Using PBE+D3(BJ) in VASP, we search for the biaxial strain in the (0001) plane that brings the minimum direct gap of Al2SeS (P3m1) to 2.416 eV, accepting any result within 0.006 eV. Only the settings -0.8, 0, +0.8 and +1.6 % are available for runs.

The search begins at +1.6 %, with a result of 2.110 eV. The first run already used the setting at the end of the range, and its value came out too low. Only settings on one side remain, so the next run used 0 %, which gave 2.401 eV.

Since the last step did not go far enough, the next setting is -0.8 %, further in the same direction, with a result of 2.416 eV. That meets the target of 2.416 eV within the tolerance, which ends the search after three runs.